The task is to identify, among 10 films that contain oxygen, a crystal whose electron affinity equals 1.5 eV within 0.2 eV. Calculations are performed with PBEsol in Quantum ESPRESSO for one candidate at a time.

Earlier calculations provide the mean nearest-neighbour distance for every candidate, and these values are collected in the table below.

| candidate | crystal structure | film | mean nearest-neighbour distance (Å) |
|---|---|---|---|
| PdAs2O6(11-20) | P-31m | 7.4 Å | 1.843 |
| LiAlO2(001) | P4_12_12 | 7.8 Å | 1.759 |
| LiGaPb2O6(10-10) | P-31m | 4.7 Å | 1.975 |
| TaNbO5(010) | Cm | 9.6 Å | 1.883 |
| ScZnInO4(11-20) | R3m | 6.8 Å | 1.971 |
| LaOF(11-20) | R-3m | 8.0 Å | 2.351 |
| ZrHfO4(110) | I4_1/a | 3.6 Å | 1.981 |
| Al2GaInO6(10-10) | P-3m1 | 8.2 Å | 1.882 |
| NaAgO(110) | half-Heusler | 3.9 Å | 2.095 |
| KLaTiO4(100) | P4/nmm | 9.5 Å | 2.098 |

Since earlier results for films that contain oxygen show a smaller electron affinity mostly accompanying a larger mean nearest-neighbour distance, this relation serves as a guide in the search.

As the first candidate we take Al2GaInO6(10-10). Its electron affinity comes out at 4.4 eV. Because the last result is too high, we move to KLaTiO4(100), whose mean nearest-neighbour distance of 2.098 Å is larger. The calculation yields 2.0 eV. The result is above the target, so we continue with LaOF(11-20), a candidate with a larger mean nearest-neighbour distance (2.351 Å), and obtain 1.1 eV. In total, three runs were carried out, and the search ends without locating the wanted crystal. From the trend in the results and the guiding rule, its mean nearest-neighbour distance ought to lie between 2.098 Å and 2.351 Å, but the remaining candidates all fall outside this window. The nearest value found belongs to LaOF(11-20) and amounts to 1.1 eV.